The aim is to find the biaxial strain in the (001) plane at which ZnSe (P4/nmm) has a volume per atom of 21.997 Å³ (tolerance 0.030 Å³). Calculations were run with r2SCAN+D3(BJ) in the unnamed code. The available settings are limited to -3, -1.5, 0, +1.5 and +3 %.

At +3 %, the starting point, the result is 22.312 Å³. The value so far is too high. Since stretching a crystal usually gives it more volume, the next run used +1.5 %, which gave 22.267 Å³. The last step went in the right direction but not far enough, so the next run is at 0 %, further on. It gives 22.169 Å³.

From a linear estimate the target should lie at roughly -2.6 %. The run is made at -3 %, the closest available setting, and returns 21.789 Å³. The last two runs, joined by a straight line, point to about -1.4 %. Taking the nearest available setting, -1.5 %, gives 22.005 Å³. As this is close enough to the target of 21.997 Å³, no further runs were needed.